Among 16 crystals of the CsCl type, one with a density of 2.58 g/cm³, within 0.40 g/cm³, is sought. Calculations use PBEsol in the unnamed plane-wave code, for one candidate at a time. The mean atomic mass of each candidate is already known. The table lists it.

| candidate | mean atomic mass (u) |
|---|---|
| LaRe | 163 |
| KCl | 37 |
| TiFe | 52 |
| TlAs | 140 |
| AlFe | 41 |
| GaCo | 64 |
| LiF | 13 |
| ZnCd | 89 |
| RbBr | 83 |
| RbAu | 141 |
| ZrRu | 96 |
| AgO | 62 |
| TlI | 166 |
| CsI | 130 |
| HfGe | 126 |
| CsAu | 165 |

Earlier results for crystals of the CsCl type show that those with a higher mean atomic mass mostly have a higher density. This guides the choice of candidate.

The first candidate is AlFe. Its density comes out at 5.97 g/cm³.

Too high. The next candidate should have a lower mean atomic mass. LiF, at 13 u, gives 2.69 g/cm³.

The crystal matches the target within the tolerance. The search ends.